# Search over share of Hf replaced by Zr for a prescribed bulk modulus of HfO2 (P4_2/nmc)

Objective: find the share of Hf replaced by Zr at which the bulk modulus of HfO2 (P4_2/nmc) reaches 207.01 GPa within 0.80 GPa. Each run is an r2SCAN calculation in VASP 6.6.1. Runs are available only at the following settings: 0, 25, 50, 75 and 100 %.

Starting at 100 %, the result is 190.38 GPa.

First run: boundary setting, value too low. Consequently only one direction is open. The next run, with 75 %, returns 193.59 GPa.

Direction correct, step insufficient. Next run at 50 %: 197.02 GPa.

The change was in the right direction but too small. Continuing to 25 % gives 201.89 GPa.

Moving further in the same direction, to 0 %, gives 206.49 GPa.

This is within the tolerance, and the search ends.